**Search among crystals of space group P4mm by degree of spin polarisation near the Fermi level**

Using FLEUR and WC, the degree of spin polarisation near the Fermi level of 14 crystals of space group P4mm is calculated one candidate at a time until a value of 53.9 % within 2.0 % is found. Structural relaxation had been carried out separately, with PBE, prior to these calculations.

The table below lists the known mean atomic mass of each candidate.

\begin{tabular}{lr}
\hline
candidate & mean atomic mass (u) \\
\hline
CoNiPdPt & 105 \\
TaFeNiPt & 123 \\
Gd2AlCo2As & 89 \\
TiCoNiCu & 57 \\
Mn3Co3Ni4 & 58 \\
Zr2HfVN4 & 58 \\
Cd3CoAgRu3 & 101 \\
MnFeCo3Pt3 & 109 \\
CoNiCuPt & 94 \\
MnFeCo3Pd3 & 76 \\
TiCoCuRu & 68 \\
FeNiPtW & 123 \\
Sc2V2SiGe & 49 \\
MnFeCo3Ni3 & 58 \\
\hline
\end{tabular}

Among crystals of space group P4mm, a higher mean atomic mass has mostly gone with a higher degree of spin polarisation near the Fermi level in earlier results. The choice of candidate is guided by this.

For MnFeCo3Pd3, the first candidate, a degree of spin polarisation near the Fermi level of 62.5 % is obtained. With the result too high, TiCoCuRu is calculated next, as its mean atomic mass of 68 u is lower. The value obtained is 53.4 %. The target of 53.9 % is met, so this is the crystal that was looked for.